## Adjusting biaxial strain in the (0001) plane to reach a target density in CuAu2 (P-3m1)

This search looks for the biaxial strain in the (0001) plane that brings the density of CuAu2 (P-3m1) to 15.335 g/cm³ within 0.010 g/cm³. All runs use SevenNet-l3i5 in SevenNet. For now, the runs are limited to the settings -0.75, 0, +0.75 and +1.5 %.

The search begins at 0 %, which gives 15.489 g/cm³.

So far the result is too high. It is known that stretching a crystal usually lowers its density. Following this, the search moves to +0.75 % and obtains 15.411 g/cm³.

Using a straight line through the two latest results gives about +1.48 %, and the run at +1.5 %, the nearest setting, gives 15.330 g/cm³.

This lies within the tolerance, so the search ends here.